This search looks for the biaxial strain in the (0001) plane that gives LiRh (WC type) a Fermi velocity of 5.057 ×10⁵ m/s, within 0.040 ×10⁵ m/s. Each run is a calculation with r2SCAN in VASP. Runs were possible at a fixed set of values, namely -3, -2, -1 and 0 %.

We start at 0 %. The result is 4.571 ×10⁵ m/s.

The first result, from an end of the range, was too low. All remaining settings lie on one side of it. The next choice is -1 %. That run returns 4.754 ×10⁵ m/s.

The last two runs define a straight line. It hits the target at roughly -2.7 %. At -3 %, the nearest setting, the value is 5.138 ×10⁵ m/s.

The runs at -3 % and -1 % bracket the target. A run at -2 %, in between, gives 4.943 ×10⁵ m/s.

The two neighbouring settings -3 % and -2 % enclose the target of 5.057 ×10⁵ m/s. Yet neither result lands within the tolerance. There is no setting in between to try. The best available is -3 %, at 5.138 ×10⁵ m/s. A linear estimate places the target near -2.6 %.